At which biaxial strain in the (001) plane does the mean nearest-neighbour distance of Al7Cu (C2/m) reach 2.68 Å, within 0.01 Å? Calculations with r2SCAN in VASP 6.6.1 answer this. Settings other than -3.6, -2.4, -1.2 and 0 % are not available.

First run: 0 %, with 2.75 Å.

The current value is too high. It is known that stretching a crystal usually moves its atoms apart, so the search moves to −2.4 % and obtains 2.71 Å.

The last two runs, joined by a straight line, reach the target at about −4.2 %. The run at −3.6 %, the nearest setting, yields 2.68 Å.

The result is within the tolerance, so the search stops here, after three runs.